Question: which of the 9 crystals that contain lead has a volume per atom of 23.014 Å³, within 0.800 Å³? The volume per atom is calculated with PBEsol in Quantum ESPRESSO 7.5, one candidate at a time.

The table gives the known mean atomic mass of each candidate.

| candidate | structure | mean atomic mass (u) |
|---|---|---|
| BaPbH6 | R-3m | 43.8 |
| CdSnPbS3 | P3m1 | 89.1 |
| ZnPb3S4 | Pm-3m | 101.9 |
| NaLi2Pb | Heusler | 61.0 |
| CsPbCl3 | Pnma | 89.3 |
| TiSnPb2O6 | P4mm | 67.7 |
| Zr2HfPb3O9 | Pm | 75.1 |
| VPbCO | P3m1 | 71.5 |
| Zn3Pb3Te5S | P3m1 | 124.0 |

For crystals that contain lead, earlier results indicate that mean atomic mass and volume per atom mostly rise together: a higher mean atomic mass usually means a larger volume per atom. The next candidate is picked on this basis. The first candidate is Zr2HfPb3O9. Its volume per atom: 14.358 Å³. The result falls short of the target. Next: ZnPb3S4, whose mean atomic mass is higher (101.9 u). Result: 23.507 Å³. The target is 23.014 Å³, and this crystal meets it. Total: two runs.